Finding the biaxial strain in the (11-20) plane that gives BN (wurtzite) a target transverse speed of sound

At which biaxial strain in the (11-20) plane does the transverse speed of sound of BN (wurtzite) reach 10.476 km/s, within 0.010 km/s? Calculations with PBEsol in Quantum ESPRESSO answer this. Calculations are available only at the following settings: -1.6, -0.8, 0, +0.8 and +1.6 %.

Starting at 0 %, the run gives 10.539 km/s.

Since the result is too high and one run cannot tell the direction, a second run follows at -0.8 %. It gives 10.588 km/s.

A straight line through the last two runs reaches the target at about +1.03 %. The nearest available setting is +0.8 %, which gives 10.482 km/s.

This lies within the tolerance of the target, so the search ends after three runs.